**Searching films with (010) faces that contain silicon for a crystal with a given surface energy**

One candidate at a time, PBE calculations in CP2K give the surface energy of 12 films with (010) faces that contain silicon, until one reaches 1.785 J/m² within 0.040 J/m². Earlier calculations give the mean nearest-neighbour distance of each candidate, listed below.

\begin{tabular}{lrrr}
\hline
candidate & crystal structure & film & mean nearest-neighbour distance (Å) \\
\hline
RhSi(010) & P2\_1/c & 6.9 Å & 2.3922 \\
PtIrSi2(010) & P2\_1/m & 5.3 Å & 2.3728 \\
SiGeO4(010) & Cmmm & 12.3 Å & 1.8160 \\
VCoSi(010) & Pnma & 3.5 Å & 2.2322 \\
Ni2SiGe(010) & P2\_1/m & 5.1 Å & 2.2907 \\
SnSiO4(010) & Cmmm & 12.9 Å & 1.8686 \\
HfTiSi2(010) & P2\_1/m & 3.7 Å & 2.5439 \\
NiPdSi2(010) & P2\_1/m & 10.2 Å & 2.3169 \\
NbWSi4(010) & P2\_1/m & 6.9 Å & 2.5793 \\
ZrTiSi2(010) & P2\_1/m & 5.6 Å & 2.5061 \\
HfSi(010) & Pnma & 5.6 Å & 2.5393 \\
W2Si3Ge(010) & Amm2 & 4.6 Å & 2.5758 \\
\hline
\end{tabular}

The choice of candidate follows a trend from earlier results for films with (010) faces that contain silicon: where the mean nearest-neighbour distance is larger, the surface energy is mostly higher as well.

1. Calculation of HfSi(010) comes first and gives 1.844 J/m².
2. To lower the result, the search moves to a smaller mean nearest-neighbour distance, choosing RhSi(010) (2.3922 Å). Its result is 1.749 J/m².

This crystal meets the target of 1.785 J/m², found after two runs.